For 13 crystals that contain magnesium, rev-vdW-DF2 calculations in CP2K determine the minimum direct gap one crystal at a time until one matches 2.127 eV within 0.200 eV.

The table below shows the volume per atom of each candidate, as found in earlier calculations.

| candidate | volume per atom (Å³) |
|---|---|
| Mg3ZnSe4 (R-3m) | 20.805 |
| BaMg2Sb2 (P-3m1) | 33.273 |
| Mg4Se3S (P-43m) | 26.264 |
| MgF2 (fluorite) | 10.216 |
| MgHgTe2 (P3m1) | 35.966 |
| Mg2SbN3 (Cmc2_1) | 14.223 |
| MgCO3 (R-3c) | 9.640 |
| MgH2O2 (P-3m1) | 8.179 |
| MgSiP2 (I-42d) | 20.999 |
| SrMg2Sb2 (P-3m1) | 30.965 |
| CaMgC2O6 (R-3) | 10.917 |
| CaMg2Sb2 (P-3m1) | 29.052 |
| MgH2 (rutile) | 10.416 |

Earlier results for crystals that contain magnesium show that those with a larger volume per atom mostly have a smaller minimum direct gap. This guides the choice among the candidates.

MgF2 comes first and gives a minimum direct gap of 6.886 eV. Since the value is too high, we move to a larger volume per atom and calculate BaMg2Sb2 (33.273 Å³), which yields 1.250 eV. A linear estimate from the last two results places the target near a volume per atom of 29.685 Å³. The closest remaining candidate is CaMg2Sb2, at 29.052 Å³, which yields 1.256 eV. Since the value is too low, we move to a smaller volume per atom and calculate Mg4Se3S (26.264 Å³), which yields 2.353 eV. The results so far and the search rule suggest that the wanted crystal should have a volume per atom between 26.264 Å³ and 29.052 Å³. No untried candidate falls in this range, so the search stops here. Across four runs, the closest value is 2.353 eV, for Mg4Se3S.